Memo: which of the crystals of space group Imm2 that contain lead meets the wanted formation energy

The question is which of 14 crystals of space group Imm2 that contain lead has a formation energy of -0.5150 eV/atom, within 0.1000 eV/atom. I calculate the formation energy with PBEsol in Quantum ESPRESSO 7.5, one candidate at a time.

The table below lists the volume per atom of each candidate from earlier calculations.

| candidate | volume per atom (Å³) |
|---|---|
| BaSrPb2O6 | 15.2 |
| Ta2Sn2Pb4O13 | 14.2 |
| Si9Pb | 21.5 |
| CsRbPbI5Br | 41.8 |
| Sn2Pb4Bi2O13 | 15.1 |
| SrRu2PbO6 | 12.0 |
| Si2Ge2PbC | 20.9 |
| Sn2Pb4Sb2O13 | 14.2 |
| Sn2Pb4P2O13 | 12.4 |
| ZrTiPb2O6 | 13.3 |
| La2HgSi2Pb | 25.2 |
| SrTi2PbO6 | 12.1 |
| SnPb2SeS2 | 25.8 |
| GeSn2Pb3 | 35.7 |

My choice follows a trend from earlier results for crystals of space group Imm2 that contain lead: a larger volume per atom mostly means a higher formation energy.

1. First run: Ta2Sn2Pb4O13, giving -1.9671 eV/atom.
2. That is too low, so the next candidate should have a larger volume per atom. I chose SnPb2SeS2, whose volume per atom is 25.8 Å³. It gives -0.5139 eV/atom.

This is the crystal I was looking for, so the search ends here.